Which of 15 crystals that contain aluminium has a minimum direct gap of 2.53 eV, within 0.10 eV? We calculate the minimum direct gap with TPSS in VASP, one candidate after another. The crystal structures come from an earlier relaxation with PBE. The table below lists the known mean atomic mass of every candidate.

| candidate | structure | mean atomic mass (u) |
|---|---|---|
| Al2AsP | R3m | 40.0 |
| ScAlN2 | R-3m | 25.0 |
| AlN | wurtzite | 20.5 |
| ScAlBi2O6 | R3 | 58.6 |
| Al2GaAs2P | Imm2 | 50.8 |
| Al2Ga2InAs5 | Imm2 | 68.3 |
| ScAlGa2N4 | Pm | 33.4 |
| ScAlGa2O6 | R3 | 30.7 |
| Al5Sb3As2 | R3m | 65.0 |
| Al3Ga2As5 | Imm2 | 59.5 |
| Al3InO6 | R3 | 29.2 |
| Al2O3 | R-3c | 20.4 |
| AlIn3As2P2 | R3m | 72.9 |
| AlIn2Cu3O6 | C2/m | 45.3 |
| AlP | zinc blende | 29.0 |

Earlier results establish a rule that holds for crystals that contain aluminium: as the mean atomic mass rises, the minimum direct gap mostly falls. This rule steers the search. We begin with AlIn2Cu3O6, which gives 1.21 eV. To bring the result up, we take a crystal with a lower mean atomic mass, namely ScAlGa2O6 at 30.7 u. Its result is 4.01 eV. A straight line through the last two results puts the target at a mean atomic mass of about 38.4 u. Of the remaining candidates, Al2AsP comes closest, with 40.0 u, and gives 2.33 eV. A linear estimate from the last two results places the target near a mean atomic mass of 38.9 u. The nearest remaining candidate is ScAlGa2N4 (33.4 u), which yields 2.56 eV. The result matches the target within the tolerance, which identifies this crystal as the one sought.